Among 9 point defects in crystals that contain arsenic, the one with a change in volume per atom of -1.334 %, within 0.080 %, is sought. The change in volume per atom is calculated for one candidate at a time, with PET-OMat-S in UPET. The distance to the site's neighbours of each candidate is known from earlier calculations. The values are listed below.

| candidate | crystal structure | defect | mean distance to neighbours (Å) |
|---|---|---|---|
| CaMnBiAs | I4/mmm | Fe-doped, +3% biaxial strain in the (001) plane, cell of 40 atoms | 2.4503 |
| GaAlAs2 | R3m | Ni-doped, cell of 28 atoms | 2.3567 |
| Ga3As2P | P3m1 | Zn-doped, cell of 24 atoms | 2.4235 |
| B5As2N3 | R3m | 25% Sn | 2.7224 |
| InHgAsSe | R3m | Cd-doped, cell of 28 atoms | 2.6680 |
| AlGaInAs3 | P3m1 | 25% Si | 2.4618 |
| Al3SbAs2 | I-4m2 | S-doped, cell of 30 atoms | 2.4791 |
| AlGa3As2N2 | P3m1 | Se-doped, cell of 32 atoms | 2.4694 |
| Ga2SbAs | P3m1 | 25% S | 2.5772 |

Earlier results for point defects in crystals that contain arsenic show that those with a larger distance to the site's neighbours mostly have a larger change in volume per atom. This is used to guide the choice.

First, Ga2SbAs with 25% S is calculated. The result is 0.739 %.

The result is too high. A smaller distance to the site's neighbours is therefore sought. Fe-doped CaMnBiAs is chosen (2.4503 Å), and it gives -0.220 %.

This is too high. So a crystal with a smaller distance to the site's neighbours is taken next: Ni-doped GaAlAs2, with 2.3567 Å. It gives -1.289 %.

The target of -1.334 % is met by this crystal. The search stops here.